The task was to find the pressure at which the mean nearest-neighbour distance of HfWO5 (Pmn2_1) reached 1.885 Å, within 0.001 Å. This was determined with PBE calculations in VASP 6.6.1. The available runs covered 0, 2.5, 5 and 10 GPa, and nothing in between or beyond.

The starting point was 0 GPa. The result was 1.903 Å.

It was known that pressure usually brings the atoms closer together. As the current value was too high, the search moved to 2.5 GPa, which gave 1.898 Å.

A straight line through the last two runs reached the target at about 9.0 GPa. The nearest available setting was 10 GPa, which gave 1.885 Å.

This satisfied the target value, 1.885 Å, within the tolerance. The search was stopped after three runs.